For TaMoSi3Ge (Amm2), the question is which biaxial strain in the (001) plane yields a volume per atom of 14.557 Å³ within 0.030 Å³. Calculations with PET-OMAD-S, carried out in UPET, provide the answer. Calculations are available only at the following settings: -1.5, -0.75, 0, +0.75 and +1.5 %.

A first calculation at 0 % gives a value of 14.220 Å³.
The current value is too low, and the physics offers a clear guide here: stretching a crystal usually gives it more volume. Following this, the search turns to +1.5 %, where the value is 14.544 Å³.
With the result now inside the tolerance, the search ends. It required two runs in all.